Crystals of space group Cm: looking for a given band gap

We are looking for a crystal among 13 crystals of space group Cm whose band gap is 0.747 eV, give or take 0.100 eV. Each candidate is calculated separately with PBE in Quantum ESPRESSO 7.5. Earlier calculations give the formation energy for each of the candidates, as listed below.

| candidate | formation energy (eV/atom) |
|---|---|
| Al3Ga2SbP4 | -0.43 |
| AlIn2Sb2P | -0.17 |
| Al2GaN3 | -1.07 |
| Ga2Sb2AsN3 | 0.13 |
| Pt2Pb3SeS4 | -0.28 |
| NaLiSi2Ge2N6 | -0.64 |
| La4S5O | -2.37 |
| Zn2Al3GaO8 | -2.22 |
| W3Mo5N8 | -0.35 |
| MnHg5Te4Se2 | -0.17 |
| Y2ScAlO6 | -3.27 |
| AlGaIn3Sb5 | -0.13 |
| Al4In2As5P | -0.41 |

Earlier results for crystals of space group Cm show that those with a higher formation energy mostly have a smaller band gap. We use this to guide the choice.

For AlGaIn3Sb5, the first crystal we try, the result is 0.000 eV.

To bring the result up, we choose NaLiSi2Ge2N6, whose formation energy of -0.64 eV/atom is lower. Its result is 3.335 eV.

The last two results give a linear estimate of about -0.24 eV/atom for the formation energy. Of the crystals still left, Pt2Pb3SeS4 is closest at -0.28 eV/atom. Its result is 0.000 eV.

A straight line through the last two results puts the target at a formation energy of about -0.36 eV/atom. Among the remaining candidates, W3Mo5N8 comes nearest (-0.35 eV/atom), and it gives 0.000 eV.

Too low. We pick Al3Ga2SbP4, whose formation energy is lower at -0.43 eV/atom, and obtain 0.761 eV.

This is the one we were looking for, found after five runs.